The question here is at which biaxial strain in the (001) plane the density of Si3Ge (Pm) reaches 3.055 g/cm³, within 0.010 g/cm³. Calculations with PBE in GPAW 26.7.0 are used to answer it. The available settings are limited to -4.5, -3, -1.5 and 0 %, and no runs are possible between or beyond them.

The first run, at -4.5 %, gives 3.288 g/cm³.

So far the result is too high. It is known that stretching a crystal usually lowers its density, and this points to -1.5 % as the next setting. That run gives 3.136 g/cm³.

A linear estimate from the last two runs puts the target at about +0.1 %. We run the nearest available setting, 0 %, and get 3.061 g/cm³.

That result is close enough to 3.055 g/cm³, and the search stops.